## A search through crystals of space group P-3m1 for a wanted value of shear modulus

Problem: among 10 crystals of space group P-3m1, find one with a shear modulus within 5.00 GPa of 44.54 GPa. Method: PET-MAD-S 1.6, in UPET 0.3.1, calculating one candidate after another. Earlier calculations give the mean nearest-neighbour distance of each candidate, listed in the table below.

```
candidate    mean nearest-neighbour distance (Å)
HfMoN2                                      2.24
SrMg2P2                                     2.71
HfTa2N3                                     2.21
CaLa3Sn2                                    3.31
Nb4Al2CN                                    2.35
Ru2SiGe                                     2.52
Ti3Ta3Al2C4                                 2.26
InAuPd2                                     2.76
Hf2TiC3                                     2.26
LaY2Cd3                                     3.23
```

We can be guided by a trend seen before in crystals of space group P-3m1: those with a larger mean nearest-neighbour distance mostly have a lower shear modulus.

For the first candidate, LaY2Cd3, we obtain a shear modulus of 22.57 GPa.

Too low. We therefore choose InAuPd2, whose mean nearest-neighbour distance is smaller (2.76 Å), and find 34.29 GPa.

A straight line through the last two results puts the target at a mean nearest-neighbour distance of about 2.35 Å. Of the remaining crystals, Nb4Al2CN comes nearest (2.35 Å), and it gives 113.15 GPa.

The linear estimate from the last two results is a mean nearest-neighbour distance of about 2.71 Å. We take SrMg2P2, whose mean nearest-neighbour distance of 2.71 Å is nearest, and obtain 44.37 GPa.

We have found the crystal we were looking for, which ends the search.